Worked exercise: from a list of 9 crystals of space group P4/mmm that contain palladium, identify one with a shear modulus of 60.8 GPa, give or take 3.0 GPa. The calculations use PBEsol in Quantum ESPRESSO 7.5 and are done one by one.

We begin with the formation energy of each candidate, known from previous calculations and set out below.

<table>
<tr><th>candidate</th><th>formation energy (eV/atom)</th></tr>
<tr><td>VPd</td><td>-0.2225</td></tr>
<tr><td>PdIr</td><td>0.1830</td></tr>
<tr><td>HfAlPd2</td><td>-0.7866</td></tr>
<tr><td>NiPd</td><td>0.0377</td></tr>
<tr><td>PdPt</td><td>-0.0281</td></tr>
<tr><td>ZnPd</td><td>-0.5856</td></tr>
<tr><td>LaPd2Pb</td><td>-0.5479</td></tr>
<tr><td>LaPdPb2</td><td>-0.4380</td></tr>
<tr><td>FePd3</td><td>-0.0882</td></tr>
</table>

We are guided by earlier results for crystals of space group P4/mmm that contain palladium: within this group, a higher formation energy mostly goes with a higher shear modulus. The first candidate is VPd, whose shear modulus comes out at 108.3 GPa. To bring the value down, we move to ZnPd, whose formation energy of -0.5856 eV/atom is lower. Its result is 61.0 GPa. So this is the crystal we were seeking, and no further candidates need be examined.